15 crystals of space group P4_2/mcm are candidates. Target maximum atomic spin moment: 4.43 μB, within 0.20 μB. Each is calculated in turn with PBE+U in VASP 6.6.1. The table gives the volume per atom of each candidate, taken from earlier calculations.

| candidate | volume per atom (Å³) |
|---|---|
| VFeF6 | 11.1 |
| LuNiF6 | 11.7 |
| KVF6 | 16.8 |
| LaMnF6 | 13.9 |
| YMnF6 | 12.4 |
| TaFeF6 | 12.7 |
| VAuF6 | 14.2 |
| CsVF6 | 20.6 |
| VHgF6 | 13.3 |
| YCoF6 | 12.3 |
| RbVF6 | 18.4 |
| LaCoF6 | 13.7 |
| TaMnF6 | 13.1 |
| LuCoF6 | 11.7 |
| NbCoF6 | 12.5 |

In earlier results for crystals of space group P4_2/mcm, the maximum atomic spin moment is mostly smaller when the volume per atom is larger. This is used to pick candidates.

YMnF6 first: 3.83 μB.

The result is too low, so LuNiF6 follows, its volume per atom smaller at 11.7 Å³. Result 2.35 μB.

LuNiF6 moved away from the target, against the rule of thumb, so volume per atom is not all that counts. The search continues. With the value below the target, the search moved to VFeF6, a crystal with a smaller volume per atom (11.1 Å³), which gives 4.42 μB.

4.42 μB for VFeF6 meets the target of 4.43 μB, after three runs.